### Dependence of the band gap of MoSe2 (R3m) on number of layers

The number of layers at which the band gap of MoSe2 (R3m) reaches 0.90 eV, within 0.04 eV, is determined from PBE+D3(BJ) calculations performed with VASP. The search was confined to the discrete settings 1, 2, 3 and 4 layers.

The first run, at 1 layer, gives 1.56 eV. The value from the first run at an extreme setting was found to be too high, which left settings on one side only. 3 layers was taken next and gave 0.91 eV. The result falls within the tolerance, and the search was terminated at this point.